We want to find, among 14 crystals of four elements, one whose Debye temperature is 249.7 K to within 9.0 K. Each candidate is calculated in turn with MACE-MPA-0 in MACE.

We start from the volume per atom of each candidate, which earlier calculations provide, as shown in the following table.

```
candidate   structure  volume per atom (Å³)
BeAg2SiO4          Pc                11.632
Mg4TeSe2S          Pm                27.887
Hf2ZnHgO6         R-3                12.670
KTl2Bi3S6        C2/m                27.969
Mn2CoNiSb2        R3m                17.044
HfGeSn2O8        Pmmm                11.973
ZrHfN2O            Cm                12.269
ScGa3In2N6       P31m                13.557
Al2GaBSb4        Pmm2                26.750
LiTa2AgS6        Cmmm                20.697
Zr3HfSi2C2         Pm                14.566
Ba2NbSnO6        I4/m                14.856
EuHfSO2        P4/mmm                17.311
Sr2TaInO6      P4/mmm                14.210
```

Among crystals of four elements, a larger volume per atom has mostly gone together with a lower Debye temperature in earlier results. We use this to choose the next candidate.

The search begins with KTl2Bi3S6, at 193.4 K. Below target. The next choice is Al2GaBSb4, with a smaller volume per atom of 26.750 Å³. Its result is 247.6 K. With this result the search is complete, as this crystal is the one we set out to find.